At which share of Si replaced by Ge does Si5SnN8 (Pm) attain a volume per atom of 11.3 Å³, within 0.1 Å³? The question was addressed by a series of r2SCAN calculations in the unnamed plane-wave code. Only the settings 0, 40, 60, 80 and 100 % can be used for the runs.

The first run, at 60 %, gave 12.3 Å³. Being above the target, this value calls for a second run to show which way to go. At 100 %, 13.0 Å³ was obtained. A linear estimate from the last two results places the target near 3 %. The closest available setting is 0 %, which gave 11.3 Å³. With this result inside the tolerance, the search was concluded after three runs.